# Determination of the pressure at which HfTiSiSnO8 (I-4m2) attains a prescribed lattice parameter c

For HfTiSiSnO8 (I-4m2), the pressure is sought at which the lattice parameter c equals 6.3437 Å within a tolerance of 0.0070 Å. The calculations are done with SevenNet-0 in SevenNet 0.13.0. A run may be performed at each of the settings 0, 4, 8, 12 and 16 GPa, but at no other setting.

At 0 GPa, the first calculation yields 6.4554 Å. The current value is too high. It is known that pressure usually shortens the lattice parameters, so the search continues with 4 GPa, which yields 6.4159 Å. Taking the last two runs and assuming a straight line, the target is expected near 11.3 GPa. The nearest possible setting is 12 GPa, and it gives 6.3459 Å. This lies within the tolerance of the target value, and no further runs are needed.

The table below summarises every run described so far, arranged in the order of execution.

| pressure (GPa) | c (Å) |
|---|---|
| 0 | 6.4554 |
| 4 | 6.4159 |
| 12 | 6.3459 |